This search looks for the biaxial strain in the (100) plane that gives SiGeN2O (P2_1) a band gap of 5.363 eV, allowing 0.030 eV. All runs are done in GPAW with HSE06@PBE. Before these calculations, all structures had been relaxed with PBE. For this search, runs are limited to -3, -1.5, 0, +1.5 and +3 %.

At 0 %, the first calculation yields 5.155 eV.

Since the value is too low and its dependence on the setting is not yet known, a second run is made at +3 %. It gives 4.683 eV.

The last two runs define a straight line that meets the target at about -1.3 %. At -1.5 %, the nearest setting available, the result is 5.301 eV.

The previous step went the right way but fell short. At -3 %, further along, the result is 5.365 eV.

The target is met at -3 %, with 5.365 eV, after four runs.

Interpolated between the calculated points, exactly 5.363 eV lies at about -2.95 %.